Which of these 12 crystals that contain manganese reaches a mean nearest-neighbour distance of 2.723 Å, within 0.030 Å? Candidates are calculated singly with PBE in VASP 6.6.1.

The candidates, with their known mean atomic mass:

| candidate | mean atomic mass (u) |
|---|---|
| MnNiGeSn (F-43m) | 76.24 |
| MnO (P4_2/mmc) | 35.47 |
| MnCrO3 (R-3) | 30.99 |
| MnGa2Se4 (I-42m) | 72.90 |
| Sr2MnCoO6 (Fm-3m) | 38.51 |
| MnFeNi (I4mm) | 56.49 |
| LiMnAsO4 (I-4) | 28.69 |
| TiVMn (Imma) | 51.25 |
| Sc2MnFeO6 (Fm-3m) | 29.67 |
| ZrTaMn (Imma) | 109.04 |
| Li2MgMn3O8 (R-3m) | 23.64 |
| YMn2O4 (I4_1/a) | 37.54 |

Earlier results for crystals that contain manganese show mean atomic mass and mean nearest-neighbour distance mostly rising together: a higher mean atomic mass, a larger mean nearest-neighbour distance. The next candidate is chosen accordingly. We start with YMn2O4: 1.978 Å. To bring the value up, we choose a higher mean atomic mass. ZrTaMn has 109.04 u and gives 2.719 Å. This is the crystal sought, found after two runs.